At which biaxial strain in the (001) plane does the minimum direct gap of Zr3HfO8 (P-4m2) reach 3.92 eV, within 0.04 eV? Calculations with BLYP in SIESTA answer this. All crystal structures had been relaxed with PBEsol before these calculations. The possible settings are -3, -1.5, 0, +1.5 and +3 %, and no others.

First result: 4.13 eV, at 0 %.

Since the value is too high and one run leaves the direction open, we test +1.5 % and get 3.91 eV. That is within tolerance, so no further run is needed. The search took two runs.